Search among crystals that contain indium for a given formation energy

Using PBE in CP2K, candidates from 10 crystals that contain indium are calculated one after another until one has a formation energy of −1.740 eV/atom, within 0.050 eV/atom.

Candidates and their mean nearest-neighbour distance, known from earlier calculations:

| candidate | structure | mean nearest-neighbour distance (Å) |
|---|---|---|
| GaIn2As2P | P3m1 | 2.553 |
| Y3Sc2InN6 | Cm | 2.313 |
| Ga2In2SbP3 | R3m | 2.483 |
| GaInSbAs | Pmm2 | 2.635 |
| LaInRh2Sn | I4mm | 2.809 |
| In3Cu7 | C2 | 2.656 |
| GaIn5As3P3 | P31m | 2.552 |
| Li2TaNb3In2N8 | C222 | 2.149 |
| AlGaIn2As3P | R3m | 2.526 |
| ScAlIn2O6 | P4/mmm | 2.052 |

Among crystals that contain indium, a larger mean nearest-neighbour distance has mostly gone with a higher formation energy in earlier results, and the choice follows this.

LaInRh2Sn is run first and yields −0.528 eV/atom. Too high, so next is Y3Sc2InN6, with its smaller mean nearest-neighbour distance (2.313 Å). It comes out at −1.470 eV/atom. On a straight line through the last two points, the target lies near a mean nearest-neighbour distance of 2.171 Å. Li2TaNb3In2N8 (2.149 Å) is nearest and yields −0.578 eV/atom. The result for Li2TaNb3In2N8 moved away from the target, against the rule of thumb. Mean nearest-neighbour distance is not all that counts. The search goes on. To lower the result, we chose ScAlIn2O6, whose mean nearest-neighbour distance is smaller (2.052 Å). This gives −1.753 eV/atom. That matches the target of −1.740 eV/atom, so this is the crystal sought. The search ends after four runs.